## Tuning the density of AlSb (wurtzite) by biaxial strain in the (0001) plane

Which biaxial strain in the (0001) plane gives AlSb (wurtzite) a density of 3.948 g/cm³, within 0.020 g/cm³? Runs with PBE in VASP are used to find it. Runs are available only at -2.4, -1.2, 0, +1.2 and +2.4 %.

The first setting is 0 %. It gives 4.084 g/cm³.

So far the result is too high. Because stretching a crystal usually lowers its density, the search moved to +1.2 %. That run gave 4.008 g/cm³.

A straight line through the last two runs reaches the target at about +2.1 %. The nearest available setting is +2.4 %. It gives 3.934 g/cm³.

The target of 3.948 g/cm³ is reached within the tolerance. The search ends here after three runs.